The Young's modulus of 11 crystals that contain carbon is computed candidate by candidate at the SevenNet-l3i5 level in SevenNet 0.13.0 until a value of 334.00 GPa within 10.00 GPa is obtained. Earlier calculations provide the formation energy of every candidate, and these values are collected below.

| candidate | formation energy (eV/atom) |
|---|---|
| SmB5C (P4mm) | -0.30 |
| NbVC2 (P-6m2) | -0.25 |
| ZrHfCN (P3m1) | -1.26 |
| Ta2NbCN2 (P3m1) | -0.79 |
| Al4SeCN2 (I-42m) | -0.76 |
| Hf5Al2C3 (R-3m) | -0.79 |
| Nb2WCN2 (P-6m2) | -0.44 |
| HfC (rock salt) | -1.00 |
| Hf3Nb3Al2C4 (P3m1) | -0.71 |
| Zr3Ti3In2C2 (Pmmm) | -0.60 |
| Hf4CN3 (Pmmm) | -1.63 |

Candidates are selected on the basis that, for crystals that contain carbon, earlier results mostly link a higher formation energy with a lower Young's modulus. The search begins with Al4SeCN2, for which a Young's modulus of 158.02 GPa is calculated. The value falls short of the target, so a candidate with a lower formation energy is chosen. For ZrHfCN (-1.26 eV/atom), 308.70 GPa is obtained. Since this result is too low, a crystal with a lower formation energy is selected next: Hf4CN3, with -1.63 eV/atom, which gives 330.05 GPa. With this value, the target of 334.00 GPa is reached, and this crystal was taken as the answer after three runs.